### Search over pressure for the volume per atom of SeC2S2N2 (Pnma)

Target for SeC2S2N2 (Pnma): volume per atom of 17.9 Å³, tolerance 0.1 Å³. The setting varied is pressure. Calculations use r2SCAN+D3(BJ) in VASP 6.6.1. The grid of settings is fixed at 0, 0.5, 1 and 1.5 GPa, so every run has to use one of these.

First run at 0 GPa gives 19.0 Å³.

As pressure lowers the volume per atom, a value that is too high calls for a step toward 1 GPa. That run gives 17.9 Å³.

Done: 17.9 Å³ at 1 GPa. Two runs in all.